A crystal with a given ionisation energy among films with (010) faces that contain nitrogen

Target: an ionisation energy of 4.959 eV, within 0.080 eV. Candidates: 11 films with (010) faces that contain nitrogen. Each is calculated with PBEsol in the unnamed plane-wave code, one at a time.

Earlier calculations give the mean nearest-neighbour distance for each candidate. These values are listed below.

```
candidate        crystal structure                     film  mean nearest-neighbour distance (Å)
Ta2WMoN4(010)                   Cm                    6.1 Å                                 1.95
Al2GaIn3N6(010)                 Cm                   10.0 Å                                 1.93
ScAlIn2N4(010)                   –    8 Å, N at the surface                                 1.97
ZnCd3Ge4N8(010)                  –  14 Å, Zn at the surface                                 1.92
Al2In2PN3(010)                  Cm                    5.3 Å                                 1.97
Sc4AlN5(010)                  Immm                    8.9 Å                                 2.14
CsCN(010)                     Amm2                   11.5 Å                                 1.86
SrTaNO2(010)                Pmc2_1                   11.5 Å                                 2.03
SiGeSnN4(010)               P2_1/m                    7.8 Å                                 1.78
GaInN2(010)                     Cm                    5.0 Å                                 1.95
Ba2ZnAsN(010)               P2_1/m                    4.1 Å                                 2.17
```

Earlier data on films with (010) faces that contain nitrogen show a trend. A larger mean nearest-neighbour distance mostly comes with a lower ionisation energy.

First candidate: GaInN2(010). Result: 5.394 eV. This is too high. A crystal with a larger mean nearest-neighbour distance is next: ScAlIn2N4(010), with 1.97 Å. It gives 4.916 eV. This meets the target of 4.959 eV. The search ends here.